We searched 9 selenium vacancies for one with a defect formation energy of 2.8 eV (within 0.1 eV). Candidates were calculated one after another with PBE+D3(BJ) in VASP 6.6.1.

Each candidate's maximum shift of a host atom had been calculated earlier. These values are given below.

| candidate | crystal structure | defect | max. shift of a host atom (Å) |
|---|---|---|---|
| Bi2Sb2Te3Se3 | Pm | Se vacancy (next to 2 Bi and 4 Sb), cell of 29 atoms | 0.486 |
| GaIn3TeSe3 | P3m1 | Se vacancy (site 1 of 3), cell of 31 atoms | 0.274 |
| TiSnSe4 | P-3m1 | Se vacancy (next to 3 Ti), cell of 23 atoms | 0.297 |
| SnSeS | P3m1 | Se vacancy (site 1 of 3), cell of 35 atoms | 0.629 |
| Hf2TiSe6 | P-3m1 | Se vacancy (site 1 of 3), cell of 35 atoms | 0.023 |
| WMo3Se8 | Pmm2 | Se vacancy (site 3 of 4), cell of 23 atoms | 0.057 |
| W2Se3S | P3m1 | Se vacancy (site 1 of 3), cell of 23 atoms | 0.097 |
| TaMoSe2S2 | P3m1 | Se vacancy (next to 3 Mo), cell of 23 atoms | 0.045 |
| TiMoSe4 | P-6m2 | Se vacancy (next to 3 Ti), cell of 23 atoms | 0.616 |

The choice followed earlier results for selenium vacancies, in which a larger maximum shift of a host atom was mostly accompanied by a lower defect formation energy.

The search began with the Se vacancy in SnSeS. Its defect formation energy was 1.3 eV. Too low. The next candidate, the Se vacancy in W2Se3S, had a smaller maximum shift of a host atom of 0.097 Å and came out at 3.0 eV. This was too high, so a crystal with a larger maximum shift of a host atom came next: the Se vacancy in GaIn3TeSe3, whose maximum shift of a host atom is 0.274 Å. It gave 2.4 eV. After three runs, the search was stopped. The earlier results and the search rule pointed to a maximum shift of a host atom between 0.097 Å and 0.274 Å for a target of 2.8 eV. No untried candidate lay in that interval, and the nearest value found was 3.0 eV, for the Se vacancy in W2Se3S.